### Searching crystals of space group Pmm2 that contain germanium for a wanted Fermi velocity

The target was a Fermi velocity of 4.422 ×10⁵ m/s, within 0.200 ×10⁵ m/s. The candidates were 9 crystals of space group Pmm2 that contain germanium. I calculated one at a time, with PBEsol in Quantum ESPRESSO. These are the volumes per atom from earlier calculations, one per candidate.

```
candidate  volume per atom (Å³)
TiPdGe2                  15.522
ZrTiSiGe                 16.501
SiGe2Sn                  24.841
TaVGe2                   15.260
CoPdGe2                  13.835
TiTaGe2                  16.031
SnGeSiC                  17.904
TaNbGe2                  16.540
Ni2SiGe                  12.054
```

Earlier results help here. For crystals of space group Pmm2 that contain germanium, those with a larger volume per atom mostly show a higher Fermi velocity. So the volume per atom guides the search.

1. First up was SiGe2Sn. The result was 10.355 ×10⁵ m/s.
2. That is too high, so I picked a crystal with a smaller volume per atom: TiTaGe2, at 16.031 Å³. It gave 5.739 ×10⁵ m/s.
3. A linear estimate from the last two results points to a volume per atom near 13.517 Å³. The closest remaining candidate is CoPdGe2 (13.835 Å³). The result was 2.971 ×10⁵ m/s.
4. A straight line through the two latest results hits the target at a volume per atom of about 14.986 Å³. The best match left is TaVGe2, at 15.260 Å³, and it gave 4.404 ×10⁵ m/s.

That matches 4.422 ×10⁵ m/s within the tolerance. This is the one. It took four runs.